# Determination of the pressure at which SnPbO3 (cubic perovskite) attains a prescribed band gap

Calculations with HSE06, performed with VASP, are used to establish at which pressure the band gap of SnPbO3 (cubic perovskite) comes to 3.36 eV within 0.03 eV. The geometries had been obtained in advance by relaxation with r2SCAN. The settings open to calculation are restricted to 0, 2.5, 5 and 7.5 GPa.

A value of 3.09 eV results from the first run, at 0 GPa. The first run was made at the outermost setting available, and the value it gave lies below the target. Only settings on one side therefore remain, and the next run is made at 5 GPa, which gives 3.45 eV. Since the target falls between the values obtained at 0 GPa and 5 GPa, a run at 2.5 GPa, which lies between these settings, follows. The result is 3.30 eV. Neither 2.5 GPa nor 5 GPa gives a result within the tolerance, even though these two neighbouring settings bracket the target of 3.36 eV. The closer of the two is 2.5 GPa, with 3.30 eV. By linear interpolation, the target would be met at about 3.5 GPa.